In search of the right thickness of a film with (001) faces: the mean nearest-neighbour distance of Au (fcc)

For Au (fcc), I searched for the thickness of a film with (001) faces that sets its mean nearest-neighbour distance to 2.869 Å, within 0.001 Å, using PBEsol in GPAW 26.7.0. The settings available to me were limited to 4.2, 6.2, 8.3 and 10.4 Å.

I started at 10.4 Å and got 2.885 Å. At the edge of the available range, the first setting gives a value above the target. The search is thus restricted to one side. Setting 6.2 Å is tried next and yields 2.882 Å. That step went the right way but not far enough, so I went further, to 4.2 Å. It gives 2.869 Å. This is within the tolerance, so the search is over.